Among 14 crystals that contain oxygen, the task is to identify a crystal whose bulk modulus equals 112.86 GPa within 6.00 GPa. Each candidate in turn is calculated with MACE-MPA-0 in MACE. For each candidate, the volume per atom is already known from earlier calculations. These values are listed below.

| candidate | structure | volume per atom (Å³) |
|---|---|---|
| HgO | zinc blende | 18.731 |
| Sr2ScTaO6 | P4/mmm | 13.719 |
| AlIn2BO6 | R32 | 11.705 |
| Ba3TaSn2O9 | P4/mmm | 14.810 |
| MgOsO3 | R-3c | 10.602 |
| K3PtO2 | P4_2/mnm | 22.872 |
| MgSeO | R3m | 16.442 |
| MgZn3Cd3O7 | Cm | 14.132 |
| VIn3O6 | R3 | 12.465 |
| Sr2HfTiO6 | Amm2 | 13.438 |
| LiHgAs3O6 | R3 | 19.711 |
| NbAlO4 | P2_1 | 10.200 |
| AlInCu2O4 | P2/m | 12.272 |
| ScCuSeO | Pmm2 | 16.231 |

Earlier results suggest a useful rule for crystals that contain oxygen: where the volume per atom is larger, the bulk modulus is mostly lower. The search followed this rule in choosing candidates.

The search begins with LiHgAs3O6, for which the calculation gives 23.23 GPa.

This is too low, so a crystal with a smaller volume per atom is tried next: Sr2HfTiO6, whose volume per atom is 13.438 Å³. It gives 134.20 GPa.

A straight line through the last two results puts the target at a volume per atom of about 14.644 Å³. Of the remaining candidates, Ba3TaSn2O9 comes nearest, with 14.810 Å³, and it gives 110.31 GPa.

This crystal is therefore the one that was sought, found after three runs.